Goal: find a crystal among 9 films that contain chlorine with an ionisation energy of 5.99 eV ± 0.06 eV. Each candidate gets its own PBEsol run in Quantum ESPRESSO. From earlier calculations, the band gap of each candidate is already known:

\begin{tabular}{lrrr}
\hline
candidate & crystal structure & film & band gap (eV) \\
\hline
Rb2ICl(110) & P4/mmm & 5.8 Å & 3.792 \\
InCl(001) & – & 9 Å, In at the surface & 1.707 \\
AgCl(110) & rock salt & 21.2 Å & 0.772 \\
BaCl2(10-10) & P-62m & 20.8 Å & 4.492 \\
NaLiCl2(110) & – & 7 Å, Na at the surface & 4.563 \\
Rb2K3Cl5(010) & C2/m & 8.0 Å & 4.230 \\
Al2Ga2P3Cl3(100) & C2 & 5.1 Å & 1.230 \\
Sr2BrCl3(010) & – & 13 Å, Br at the surface & 4.499 \\
Rb2CdCl4(100) & I4/mmm & 7.8 Å & 3.134 \\
\hline
\end{tabular}

Earlier results for films that contain chlorine show that those with a larger band gap mostly have a higher ionisation energy as well. That guides which candidate to try.

Starting with Sr2BrCl3(010), the calculated ionisation energy is 7.19 eV. The result is above the target, so the next candidate should have a smaller band gap. InCl(001) has 1.707 eV and comes out at 5.14 eV. A straight line through the last two results puts the target at a band gap of about 2.865 eV. Among the remaining candidates, Rb2CdCl4(100) comes nearest, at 3.134 eV. It gives 6.03 eV. That matches the target of 5.99 eV, and the search is done after three runs.